**Selecting crystals of four elements by their mean nearest-neighbour distance: a worked example**

Among 11 crystals of four elements, we look for a mean nearest-neighbour distance of 2.6253 Å with a tolerance of 0.0200 Å. The mean nearest-neighbour distance of each candidate is calculated with PET-OMAD-S in UPET, one at a time.

We already know the mean atomic mass of each candidate. These values are listed here.

```
candidate    structure  mean atomic mass (u)
Al3GaCd2S8          C2                  45.1
Zn3GaPt3Sn        Amm2                 121.2
Si5Ge4SnC2          Pm                  47.8
ZrTi2NbSi4        Pmmm                  49.0
Li2BiSbO6           R3                  44.1
Mg2VGaP4           I-4                  36.6
In4SbAs2P           Cm                  95.2
Ta3Nb3GaPt          R3                 135.8
Hf3Si5Ge4C4         Pm                  63.4
ZrTaCN             R3m                  74.5
ZrTa2MoC2         P3m1                  95.5
```

Earlier results for crystals of four elements show that those with a higher mean atomic mass mostly have a larger mean nearest-neighbour distance. This rule guides the choice of the next candidate.

Starting with Li2BiSbO6, we obtain 2.0338 Å.

To raise the result, we choose a higher mean atomic mass. The candidate Ta3Nb3GaPt (135.8 u) gives 2.6335 Å.

Ta3Nb3GaPt meets the target with 2.6335 Å. The search took two runs.